Calculations with SevenNet-0, run in SevenNet, are used here to find which of 11 crystals of space group Fd-3m that contain oxygen has an elastic constant C12 of 154 GPa, within a tolerance of 3 GPa, testing one candidate at a time. The table below gives the formation energy for each candidate, taken from earlier calculations.

```
candidate  formation energy (eV/atom)
Sc2Zr2O7                       -3.219
Lu2Zr2O7                       -3.432
Os2As2O7                       -0.823
In2Os2O7                       -1.195
Ti2Sb2O7                       -2.149
Hf2Sb2O7                       -2.379
Os2Sb2O7                       -1.046
Sn2Sb2O7                       -1.402
Y2Si2O7                        -3.088
Si2Sb2O7                       -1.813
Lu2Hf2O7                       -3.587
```

Among crystals of space group Fd-3m that contain oxygen, a higher formation energy has mostly gone together with a higher elastic constant C12 in earlier results, and the search makes use of this. We start with Hf2Sb2O7. Its elastic constant C12 is 106 GPa. To bring the value up toward the target, we take Os2As2O7, with a higher formation energy of -0.823 eV/atom. Its result is 182 GPa. A linear estimate from the two latest results suggests a formation energy of roughly -1.396 eV/atom. Among those not yet tried, Sn2Sb2O7 is nearest, with -1.402 eV/atom. Its result is 114 GPa. A straight line through the last two results puts the target at a formation energy of about -1.061 eV/atom. Of the candidates left, Os2Sb2O7 comes nearest (-1.046 eV/atom), and it gives 174 GPa. Following a straight line through the latest pair of results gives a formation energy of about -1.165 eV/atom. At -1.195 eV/atom, In2Os2O7 is the closest candidate left, and it gives 131 GPa. That is where the search ends without a match. Judging by the results so far and the rule that guided the search, the crystal we are after should have a formation energy between -1.195 eV/atom and -1.046 eV/atom, yet none of the candidates not yet tried falls in that range. The closest result, 174 GPa, came from Os2Sb2O7.